## Bi3SbTe6 (single layer): determination of the biaxial strain in its plane required for a specified film height

At what biaxial strain in its plane does Bi3SbTe6 (single layer) have a film height of 7.736 Å, within 0.020 Å? This is determined by calculation, using PBEsol in GPAW. The settings that can be calculated are -3, -1.5, 0, +1.5 and +3 %. Values in between cannot be run.

The first run, at 0 %, gives 7.483 Å. That is too low. To establish the direction, a second run at +1.5 % was made, giving 7.363 Å. The last two runs, joined by a straight line, point to about −3.2 %. The run at −3 %, the nearest available, gives 7.725 Å. The value falls within tolerance, which concludes the search after three runs.

All calculations referred to above are set out below in the order performed.

| strain (%) | height (Å) |
|---|---|
| 0 | 7.483 |
| 1.5 | 7.363 |
| −3 | 7.725 |